Here the goal is a mean nearest-neighbour distance of 2.5374 Å for Ga2In2Se3S (P3m1), to within 0.0020 Å, by adjusting the biaxial strain in the (0001) plane. I did the calculations with PET-MAD-S 1.6+D3(BJ) in UPET. Keep in mind that I can only compute at -2, -1, 0, +1 and +2 %.

First I tried 0 %. That gives 2.5273 Å. So far the value is too low. We know that stretching a crystal usually moves its atoms apart, so the next setting I tried was +1 %. It gave 2.5379 Å.

That is within the tolerance, so I stopped there. I'd expect exactly 2.5374 Å at around +0.95 %, interpolating between the runs.